We ask at which biaxial strain in the (001) plane the strain normal to the plane of W7Mo (C2/m) reaches -1.74 %, within 0.20 %, and answer this with calculations using PET-OMAD-S in UPET 0.3.1. Runs are available at -2.4, -1.2, +1.2 and +2.4 % and at no other settings.

We begin at +2.4 % and obtain -2.11 %. The search now has a value that is too low. Because a crystal that is stretched in a plane usually gets thinner across it, it turns to +1.2 %, and this run produces -1.10 %. The neighbouring settings +1.2 % and +2.4 % give results on either side of -1.74 %, but neither falls within the tolerance. The closer of the two is +2.4 %, with -2.11 %. A straight line between the two results reaches the target at about +2.0 %.